Aim: find the share of Ge replaced by C at which Si3Ge4Sn (Cm) has a volume per atom of 11.5 Å³, within 0.6 Å³. The runs use PET-MAD-S 1.6 in UPET. Worth bearing in mind that runs are limited to 0, 25, 50, 75 and 100 %.

A first calculation at 0 % comes out at 23.1 Å³. As the opening run used the end-most setting and the result was too high, the search can only go one way from here. 25 % gave 19.7 Å³.

A straight line through the last two runs reaches the target at about 85 %. The nearest setting available is 75 %, which gives 14.1 Å³. Drawing a straight line through the last two points puts the target near 98 %. We run the nearest available setting, 100 %, and get 11.9 Å³. That is within the tolerance of the target, so the search stops here after four runs.